**Selection of crystals of space group P-3m1 by band gap**

Starting from 15 crystals of space group P-3m1, candidates were calculated one by one with WC in GPAW to find one with a band gap of 1.26 eV, within 0.10 eV. The crystal structures had been relaxed with PBEsol before these calculations. The table below gives the known mean atomic mass of each candidate.

| candidate | mean atomic mass (u) |
|---|---|
| K2PdC2 | 41.7 |
| Al2Ni9Ge | 54.6 |
| Sr3P2 | 65.0 |
| MgBe2N2 | 14.1 |
| K2Al2Sb2O7 | 37.5 |
| Mg3Te2S | 60.0 |
| Sr3TiNb2O9 | 42.7 |
| SrSn2P2 | 77.4 |
| SrZn2P2 | 56.1 |
| Sr3HfNb2O9 | 51.4 |
| ScGaCu2O4 | 38.2 |
| Be2CdN2 | 31.7 |
| GaInCu2O4 | 47.0 |
| SrAl2Si2 | 39.6 |
| SrCd2P2 | 74.9 |

For crystals of space group P-3m1, earlier results indicated that the band gap is mostly smaller where the mean atomic mass is higher. This was used to pick candidates. The search began with SrSn2P2, whose band gap came out as 0.00 eV. To raise the value, a lower mean atomic mass was needed. Mg3Te2S, with a mean atomic mass of 60.0 u, came next and gave 0.43 eV. A linear estimate from the last two results placed the target near a mean atomic mass of 26.4 u. The closest remaining candidate was Be2CdN2, at 31.7 u, which gave 1.28 eV. This crystal satisfied the target within the tolerance, and no further candidates were checked.